For K3TaO8 (I-42m), the biaxial strain in the (001) plane is sought at which a strain normal to the plane of -0.5 % is obtained, with a tolerance of 0.1 %. All runs were carried out with PET-OMAD-S in UPET. The settings accessible to the calculations are restricted to -1.5, -0.75, +0.75 and +1.5 %.

The search is started at -1.5 %, which yields 1.3 %. Because a crystal that is stretched in a plane usually gets thinner across it, and the current value is too high, the search was moved to -0.75 %. There, 0.6 % was obtained. Assuming a linear dependence between the last two points, the target would be reached at about +0.43 %. At +0.75 %, the nearest setting available, -0.5 % is obtained. The result therefore agrees with the target of -0.5 % within the tolerance, so no further runs were made. In total, three runs were required.